Calculations with G0W0@PBE in VASP are used to find the biaxial strain in the (001) plane at which the minimum direct gap of VCoSi (half-Heusler) comes to 1.66 eV, within 0.01 eV. The crystal structures had been relaxed with r2SCAN before these calculations were made. The choice of setting is confined to 0, +1, +2 and +3 %, as runs cannot be performed anywhere else.

A first run was made at +1 %, giving 1.61 eV.
A second run at +3 % was needed, because the value was too low and one run alone gives no direction. It yielded 1.49 eV.
According to a straight line through the last two points, the target lies at about +0.2 %. A run at the nearest setting, 0 %, yielded 1.65 eV.
The result lies within the tolerance of the target, and no further runs are made. In total, three runs were required.